This entry records a search over biaxial strain in the (0001) plane for InSb (wurtzite). The target is a mean nearest-neighbour distance of 2.8569 Å, within 0.0020 Å, and each run is a PBE calculation in VASP. The available runs cover -1.6, -0.8, 0, +0.8 and +1.6 % and nothing in between.

At 0 % the result is 2.8711 Å. With the value too high, I used what is known from physics: stretching a crystal usually moves its atoms apart. That pointed me to -1.6 %, and the run gave 2.8436 Å.

The linear estimate from the last two points is -0.83 %. I take -0.8 % as the nearest available setting. It gives 2.8571 Å. That is close enough, so no further runs were needed.

Each run discussed in this entry appears in the following table, in the order it was made.

\begin{tabular}{lr}
\hline
strain (\%) & mean nearest-neighbour distance (Å) \\
\hline
0 & 2.8711 \\
-1.6 & 2.8436 \\
-0.8 & 2.8571 \\
\hline
\end{tabular}